## Finding the biaxial strain in the (100) plane that gives AlIn3Sb4 (Pmm2) a chosen minimum direct gap

Using PBE0 in PySCF 2.15.1, we look for the biaxial strain in the (100) plane that brings the minimum direct gap of AlIn3Sb4 (Pmm2) to 1.490 eV, with a tolerance of 0.005 eV. The crystal structures had been relaxed beforehand with PBEsol. The available settings are limited to -1.5, -0.75, 0 and +0.75 %.

The first run, at 0 %, gives 1.463 eV. Since the value is too low and one run shows no direction, we add a run at −0.75 %. It comes out at 1.490 eV. That does it: −0.75 % gives 1.490 eV, close enough to the target of 1.490 eV. In all, we made two runs.